The question to be answered is at which strain along [0001] under uniaxial stress the band gap of MgO (P6_3/mmc) reaches 3.80 eV, within 0.01 eV. It is answered by calculations with r2SCAN in Quantum ESPRESSO 7.5. The crystal structures had been relaxed with PBE before these calculations were made. Only a limited set of settings is available for the calculations, namely 0, +0.75, +1.5 and +2.25 %.

The search is begun at 0 %, where 3.86 eV is found.

At the first setting, which lies at one end of those available, the value is too high. It follows that the next candidate is +1.5 %. This run gives 3.80 eV.

This value is accepted, as it lies within the tolerance of the target.